Target volume per atom of FeNi (P4mm): scan in biaxial strain in the (001) plane

For FeNi (P4mm), the biaxial strain in the (001) plane is varied until the volume per atom is within 0.01 Å³ of 11.13 Å³. All runs use PET-OMat-S in UPET. The data set contains runs at -1.5, -1, -0.5 and 0 % and at no other settings.

Starting value: 11.20 Å³ at 0 %.

−1 % is chosen next. The value so far is too high, and stretching a crystal usually gives it more volume. The run with −1 % gives 11.09 Å³.

The last two runs, joined by a straight line, give an estimate of −0.64 %. At −0.5 %, the nearest setting available, the result is 11.15 Å³.

The target 11.13 Å³ is bracketed but not met. The results for −1 % and −0.5 %, two neighbouring settings, both miss the tolerance. −0.5 % is the closer of the two, with 11.15 Å³. A linear fit through both results meets 11.13 Å³ at about −0.67 %.

Table of runs, in the order performed:

```
strain (%)  volume per atom (Å³)
0                          11.20
−1                         11.09
−0.5                       11.15
```